**Which of the crystals that contain scandium reaches the wanted phonon-limited resistivity at 300 K?**

The goal is a phonon-limited resistivity at 300 K of 48 μΩ cm, within 1 μΩ cm, among 12 crystals that contain scandium. We calculate candidates one by one with PBEsol in the unnamed code. Previous calculations supply the Drude plasma energy for all candidates. We list them here.

| candidate | Drude plasma energy (eV) |
|---|---|
| ScCu (CsCl type) | 5.2 |
| ScCu2 (I4/mmm) | 4.7 |
| MgSc (CsCl type) | 4.3 |
| BaScO3 (cubic perovskite) | 2.9 |
| ScSe (NiAs type) | 3.7 |
| Sc2GeSe (R-3m) | 2.9 |
| ScS (NiAs type) | 4.0 |
| ScZrN2 (R-3m) | 6.6 |
| La3ScN (Pm-3m) | 4.4 |
| ScRu (CsCl type) | 7.5 |
| ScSi2 (Cmcm) | 5.4 |
| Sc2AsTe (R-3m) | 3.9 |

Earlier results for crystals that contain scandium suggest a rule of thumb. If the Drude plasma energy is higher, the phonon-limited resistivity at 300 K is mostly lower, and this steers the search. First comes ScCu, with a result of 22 μΩ cm. We need a higher result, so we take BaScO3, with a lower Drude plasma energy of 2.9 eV. The calculation gives 48 μΩ cm. That makes this crystal the one we want, and we stop here.